Task: find the share of Fe replaced by Cd at which the volume per atom of FeO (P4_2/mmc) reaches 15.2 Å³, within 0.3 Å³. Calculations use PBE in the unnamed plane-wave code. The run grid is fixed at 0, 25, 50, 75 and 100 %. Points between these settings cannot be run.

At 0 %, the first calculation gives 10.2 Å³. Too low on the first run, which used an end setting. The remaining settings all lie on one side. Next: 25 %. Result: 12.5 Å³. A linear estimate puts the target near 54 %. The run at 50 %, the nearest available, gives 13.6 Å³. A straight line through the last two runs reaches the target at about 86 %. The nearest available setting is 75 %. It gives 15.1 Å³. The result is close enough to 15.2 Å³. The search ends here, after four runs.